Which share of Si replaced by Sn gives the target volume per atom in Si (diamond)

For Si (diamond), the volume per atom is to be brought to 26.564 Å³ within 0.700 Å³ by choosing the share of Si replaced by Sn. Runs use PBEsol in VASP. No setting other than 0, 37.5, 50, 75 and 100 % can be run.

At 100 %, the first calculation gives 34.934 Å³. Since the first run sat at the edge of the available settings and its value was too high, the remaining settings all lie on one side. Of these, 50 % is tried next and gives 26.970 Å³. That is within the tolerance, so the search ends here.